## Na3LiS4 (P3m1): band gap as controlled by biaxial strain in the (0001) plane

The question addressed here is what biaxial strain in the (0001) plane gives Na3LiS4 (P3m1) a band gap of 1.133 eV, to within 0.010 eV. Each step is a calculation with PBEsol, carried out in VASP. The available settings are limited to -2, -1, 0, +1 and +2 %.

A first calculation at 0 % returns 1.190 eV. This is too high, and a single run does not show which direction to take, so a second run is made at +1 %. It gives 1.241 eV. From a linear estimate the target should lie at roughly -1.1 %. The run is made at -1 %, the closest available setting, and returns 1.134 eV. The result falls within the tolerance, which completes the search.